**Search over biaxial strain in the (001) plane for a prescribed Drude plasma energy of ZrRu (CsCl type)**

This section describes a search for the biaxial strain in the (001) plane at which the calculated Drude plasma energy of ZrRu (CsCl type) equals 4.783 eV within 0.030 eV. All runs used r2SCAN as implemented in the unnamed code. Runs are available at -3, -1.5, 0, +1.5 and +3 % and at no other settings.

A calculation at -1.5 % gives a value of 4.902 eV. The value exceeds the target. To establish the direction of change, we ran a second calculation at 0 %, which yields 4.775 eV. This meets the target within the tolerance, and the search is therefore complete.